# Searching among crystals of space group R3m for a crystal with a chosen Debye temperature

Target for this search: a Debye temperature of 522.1 K, within 20.0 K, among 10 crystals of space group R3m. Candidates are calculated in turn with MACE-MPA-0 in MACE 0.3.16.

Known values of mean atomic mass for the candidates are collected below.

| candidate | mean atomic mass (u) |
|---|---|
| Ti4VCN4 | 31.0 |
| Cu3AgPt | 98.7 |
| YNbNi2Sn2 | 89.4 |
| TiAl2Co | 40.2 |
| TiSiC2 | 25.0 |
| Zr2HfNb2N5 | 61.7 |
| Si13Ge | 31.3 |
| B12SbP | 20.2 |
| AlCu2Ag2 | 74.0 |
| ScAlO3 | 24.0 |

Guiding the choice is a rule from earlier results for crystals of space group R3m: as mean atomic mass rises, Debye temperature mostly falls.

Starting with Ti4VCN4, the calculation gives 839.8 K.

Since the result is too high, AlCu2Ag2 is chosen next for its higher mean atomic mass of 74.0 u, and it gives 266.6 K.

From the last two results, a straight line points to a mean atomic mass of about 54.8 u. Closest to that is Zr2HfNb2N5, with 61.7 u, which gives 512.7 K.

With this result the crystal that was looked for has been found.